## Searching crystals that contain palladium for a target maximum zone-centre phonon frequency without LO shift

Which of these 13 crystals that contain palladium has a maximum zone-centre phonon frequency without LO shift of 160.25 cm⁻¹, within 8.00 cm⁻¹? The maximum zone-centre phonon frequency without LO shift is calculated for one candidate at a time with r2SCAN in the unnamed plane-wave code. Here is the volume per atom of each candidate, from earlier calculations.

```
candidate,volume per atom (Å³)
PdPtGe (I-4m2),16.5
InPd (WC type),18.3
Mn4Co3Pd (P4/mmm),12.4
YPdSn (half-Heusler),24.1
AuPd3 (Cu3Au type),15.5
PdPtSn2 (P-3m1),20.2
CuAuPd2 (P3m1),14.9
ScPdSn (half-Heusler),21.5
TiPd3Si8 (Pm-3m),16.4
PdGeAs (half-Heusler),18.6
NiCuPd4Sn2 (Pmmm),15.1
NiPdO2 (R-3m),10.6
TiPd3 (Cu3Au type),14.7
```

Earlier results for crystals that contain palladium show that those with a larger volume per atom mostly have a lower maximum zone-centre phonon frequency without LO shift. We use this to choose the next candidate.

The first candidate is PdPtGe. Its maximum zone-centre phonon frequency without LO shift comes out at 222.72 cm⁻¹. That is too high, so next is a crystal with a larger volume per atom. This is InPd, at 18.3 Å³, and it gives 191.99 cm⁻¹. By a linear estimate, the target needs a volume per atom of about 20.2 Å³. Among the remaining crystals, PdPtSn2 is closest at 20.2 Å³. Its result is 205.59 cm⁻¹. The rule of thumb fails for PdPtSn2, whose result moved away from the target. The volume per atom is clearly not the whole story. Since the result is too high, we turn to ScPdSn, which has a larger volume per atom (21.5 Å³). It gives 207.78 cm⁻¹. ScPdSn went the wrong way, which shows that the volume per atom alone does not settle it. Since the result is too high, we turn to YPdSn, which has a larger volume per atom (24.1 Å³). It gives 166.45 cm⁻¹. This is the crystal we were looking for, so the search stops here.